Which of 8 crystals that contain gallium has a minimum direct gap of 0.665 eV, within 0.040 eV, is settled here by calculating the candidates one after another with AM05 in SIESTA 5.4.2. For all candidates, the known mean atomic mass is given in the following table.

| candidate | mean atomic mass (u) |
|---|---|
| Ga3In5Te8 (C2) | 112.8 |
| AlGa2Sb3 (Cm) | 88.6 |
| AlGa2P3 (Cm) | 43.2 |
| AlGa2N3 (Cm) | 34.7 |
| AlGaAu2S4 (I-4) | 77.4 |
| AlGa5As6 (P3m1) | 68.8 |
| Ga3In5Se8 (C2) | 88.4 |
| AlGa2As3 (Cm) | 65.2 |

As earlier results for crystals that contain gallium show, those with a higher mean atomic mass tend to have a smaller minimum direct gap, which serves as a guide in choosing candidates.

A first calculation for AlGa2Sb3 yields 0.156 eV. To bring the value up, the next candidate is AlGa5As6, whose mean atomic mass is lower at 68.8 u. The result is 0.569 eV. Linear estimation from the last two results gives a mean atomic mass of about 64.2 u. Of the remaining crystals, AlGa2As3, at 65.2 u, lies nearest, and it yields 0.679 eV. The tolerance is satisfied, which identifies this crystal as the one the search was looking for.